Goal: a density of states near the Fermi level of 0.660 states/eV per atom (within 0.004 states/eV per atom) for HfTiN2 (P-6m2), reached by changing the thickness of a film with (11-20) faces. Calculations were done with PBEsol in Quantum ESPRESSO 7.5. Runs were only possible at 4.5, 6.1, 7.6 and 9.1 Å.

Starting at 7.6 Å, we obtained 0.616 states/eV per atom. The value fell short of the target. To find the direction, we added a run at 9.1 Å and obtained 0.589 states/eV per atom.

The step had gone in the wrong direction, so we tried 6.1 Å on the other side. The result was 0.662 states/eV per atom. This was within the tolerance, so the search ended after three runs.